The aim is to find the strain along [0001] under uniaxial stress that gives CaZn2P2 (P-3m1) a volume per atom of 18.303 Å³, to within 0.020 Å³. We run calculations with PET-MAD-S 1.6+D3(BJ) in UPET to find it. The runs are limited to -3, -2, -1 and 0 %.

The first result, at -1 %, is 18.511 Å³. The value so far is too high. We know that stretching a crystal usually gives it more volume. So the next run used -2 %. It gave 18.399 Å³. Fitting a straight line to the last two runs, we expect the target at about -2.9 %. We run at -3 %, as close as we can get. The result is 18.290 Å³. The target of 18.303 Å³ is met at -3 %, with 18.290 Å³. In total we made three runs.

Here are all the runs, from first to last.

| strain (%) | volume per atom (Å³) |
|---|---|
| -1 | 18.511 |
| -2 | 18.399 |
| -3 | 18.290 |